Selecting among crystals of space group Cm that contain oxygen a crystal with a prescribed mean nearest-neighbour distance

From 12 crystals of space group Cm that contain oxygen, a crystal is to be identified whose mean nearest-neighbour distance is 1.942 Å, within 0.010 Å. The mean nearest-neighbour distance is obtained one candidate at a time from rev-vdW-DF2 calculations in VASP. The mean atomic mass is known for every candidate and is given in the following table.

```
candidate  mean atomic mass (u)
Cu3PbO4                    57.7
ZnGeO2                     42.5
GeSn7O8                    64.5
CaSn3O4                    57.5
Cu7GeO8                    40.3
CdSn7O8                    67.0
GePb7O8                   103.2
BaSn3O4                    69.7
SrSn3O4                    63.5
MgSn3O4                    55.6
MgGeO2                     32.2
In3Au5O4                  116.1
```

The choice is guided by earlier results for crystals of space group Cm that contain oxygen: where the mean atomic mass is higher, the mean nearest-neighbour distance is mostly larger as well. For SrSn3O4, the first candidate, the calculation gives 2.178 Å. As the value exceeds the target, the next candidate should have a lower mean atomic mass. This is Cu7GeO8, at 40.3 u, which gives 1.945 Å. The search is thus complete: this crystal meets the requirement within the tolerance.